Locating a wanted formation energy among crystals that contain zirconium

Here the question is which of 11 crystals that contain zirconium reaches a formation energy of -3.190 eV/atom, within 0.080 eV/atom. We answer it by calculating one candidate after another with SevenNet-0 in SevenNet. We already know the mean atomic mass of every candidate and list it below.

| candidate | structure | mean atomic mass (u) |
|---|---|---|
| Zr4Hf2CN5 | P3m1 | 67.0 |
| ZrHf2TiS8 | I-42m | 62.7 |
| ZrSiSn2O8 | P3m1 | 40.4 |
| ZrHfRe2Si2 | P-62m | 116.4 |
| ScZr3HfAlN2 | P3m1 | 69.0 |
| Zr2HfN3 | P-3m1 | 67.2 |
| Sr2ZrSnO6 | Pmm2 | 48.1 |
| ZrNi | CsCl type | 75.0 |
| Zr4Co7Ge6 | Im-3m | 71.4 |
| Zr2TiWSi4 | Pm | 65.8 |
| Zr3TiO8 | R-3m | 37.5 |

For crystals that contain zirconium, earlier results link a higher mean atomic mass to a higher formation energy in most cases, and the search relies on this link.

We begin with Sr2ZrSnO6 and obtain -2.732 eV/atom. That is too high, so the next candidate has a lower mean atomic mass: Zr3TiO8, at 37.5 u. It gives -3.187 eV/atom. This matches the target of -3.190 eV/atom, and the search stops after two runs.